### Tuning the Fermi velocity of Fe2CoNi (P4/mmm) by varying the biaxial strain in the (001) plane

Which biaxial strain in the (001) plane brings the Fermi velocity of Fe2CoNi (P4/mmm) to 3.45 ×10⁵ m/s within 0.01 ×10⁵ m/s? r2SCAN runs in Quantum ESPRESSO 7.5 decide it. Structures were relaxed beforehand with PBE. Runs are possible only at -1, -0.5, 0, +0.5 and +1 %.

Beginning at -1 %: 3.36 ×10⁵ m/s. Value too low at the extreme setting of the first run. That leaves settings on one side only. Next: -0.5 %, giving 3.41 ×10⁵ m/s. The last two points, joined by a straight line, give about -0.10 %. Closest available is 0 %, giving 3.45 ×10⁵ m/s. This lies within tolerance. No further runs are needed.

The table lists each run in sequence.

\begin{tabular}{lr}
\hline
strain (\%) & mean Fermi velocity (×10⁵ m/s) \\
\hline
-1 & 3.36 \\
-0.5 & 3.41 \\
0 & 3.45 \\
\hline
\end{tabular}